To find which of 13 crystals of two elements reaches a transverse speed of sound of 1.371 km/s, to within 0.100 km/s, the candidates go through PET-OMAD-S calculations in UPET one at a time.

We already have the mean atomic mass of each crystal, as listed here.

<table>
<tr><th>candidate</th><th>mean atomic mass (u)</th></tr>
<tr><td>WN (WC type)</td><td>99</td></tr>
<tr><td>Zn3Au (Cu3Au type)</td><td>98</td></tr>
<tr><td>CaSi2 (P4_132)</td><td>32</td></tr>
<tr><td>FeP2 (Pnnm)</td><td>39</td></tr>
<tr><td>LiLa3 (Cu3Au type)</td><td>106</td></tr>
<tr><td>WN2 (P6_3/mmc)</td><td>71</td></tr>
<tr><td>CaGe2 (R-3m)</td><td>62</td></tr>
<tr><td>Mg3Bi2 (P-3m1)</td><td>98</td></tr>
<tr><td>Si7Ge (P-4m2)</td><td>34</td></tr>
<tr><td>Na2Se (antifluorite)</td><td>42</td></tr>
<tr><td>Si5C (I-4m2)</td><td>25</td></tr>
<tr><td>Sr2Bi (I4/mmm)</td><td>128</td></tr>
<tr><td>GaP (P4_2/mnm)</td><td>50</td></tr>
</table>

A pattern from earlier results for crystals of two elements helps here: those whose mean atomic mass is higher mostly have a transverse speed of sound that is lower.

Calculated first, Si7Ge yields a transverse speed of sound of 4.235 km/s. That is too high, so the next candidate should have a higher mean atomic mass: LiLa3, at 106 u. It gives 1.288 km/s. That matches the target of 1.371 km/s within the tolerance, so the search ends with this crystal.